Among 10 crystals that contain nitrogen, I looked for a minimum direct gap of 5.8 eV to within 0.1 eV, calculating one candidate at a time with GLLB-SC in GPAW 26.7.0. Before these calculations, I had relaxed the crystal structures with r2SCAN+rVV10.

Each candidate's mean atomic mass was available before the search:

<table>
<tr><th>candidate</th><th>structure</th><th>mean atomic mass (u)</th></tr>
<tr><td>BN</td><td>Fmm2</td><td>12</td></tr>
<tr><td>GaN</td><td>P6_3/mmc</td><td>42</td></tr>
<tr><td>GaBN2</td><td>Aem2</td><td>27</td></tr>
<tr><td>BN</td><td>P-6m2</td><td>12</td></tr>
<tr><td>AlB2N3</td><td>Cm</td><td>15</td></tr>
<tr><td>Al3B4N7</td><td>Cm</td><td>16</td></tr>
<tr><td>BN</td><td>P6_3/mmc</td><td>12</td></tr>
<tr><td>GaBN2</td><td>P-62m</td><td>27</td></tr>
<tr><td>AlN</td><td>P6_3/mmc</td><td>20</td></tr>
<tr><td>AlB2N3</td><td>C2/m</td><td>15</td></tr>
</table>

To pick the next candidate, I leaned on a pattern seen in earlier results for crystals that contain nitrogen: where the mean atomic mass is higher, the minimum direct gap is mostly smaller.

I started with BN (P6_3/mmc), which gives 6.4 eV.

Since the value is too high, I chose Al3B4N7, with a mean atomic mass of 16 u, which is higher. The result is 5.8 eV.

That value is what I was looking for, so the search ends with this crystal.